Search over strain along [001] under uniaxial stress for a set uniaxial stress in SnO2 (rutile)

For SnO2 (rutile), the question is which strain along [001] under uniaxial stress gives a uniaxial stress of 4.46 GPa, to within 1.00 GPa. It is answered with rigid-ion Morse calculations in LAMMPS. Only the following settings can be calculated: -3, -1.5, +1.5 and +3 %.

At −3 %, the first result is −11.19 GPa. Current value: too low. As more stretching needs more tensile stress, the search turns to −1.5 %, which returns −5.44 GPa. A linear estimate from the last two runs puts the target near +1.1 %. The closest setting available, +1.5 %, gives 5.09 GPa. The result is close enough to the target, and no further runs are needed.